## Search among crystals that contain lead for a target maximum lasting d-shell moment

This section searches 10 crystals that contain lead for a maximum lasting d-shell moment of 1.778 μB, within 0.200 μB. Each candidate is calculated in turn with PBEsol+DMFT in w2dynamics 1.1.5 on the bands of Quantum ESPRESSO 7.5. The crystal structures had been relaxed with r2SCAN before these calculations. DMFT describes the paramagnet at 600 K. Previous calculations provide the maximum instantaneous d-shell moment of all candidates. The table below lists them.

```
candidate,max. instantaneous moment of a d shell (μB)
TaFePb2O6 (P4/mmm),4.69
In3Ru2Pb (Fmmm),1.46
Fe2Sn3Pb (Fmm2),2.29
MoPb3O8 (Immm),1.57
Ni3Pb (Cu3Au type),0.98
NbPbO3 (cubic perovskite),1.49
TaFePb2O6 (Pmm2),4.70
InRu2Pb3 (Fmmm),1.48
CuPb2O3 (Immm),0.70
InRuPb (Imma),1.47
```

Among crystals that contain lead, a larger maximum instantaneous d-shell moment mostly goes with a larger maximum lasting d-shell moment. The search uses this to pick candidates.

The first candidate is TaFePb2O6 (Pmm2). Its maximum lasting d-shell moment comes out as 4.674 μB.

The result is too high. So the search turns to a smaller maximum instantaneous d-shell moment. The choice is Fe2Sn3Pb, at 2.29 μB. Its result is 1.724 μB.

This value is close enough to the target. No further crystal is checked.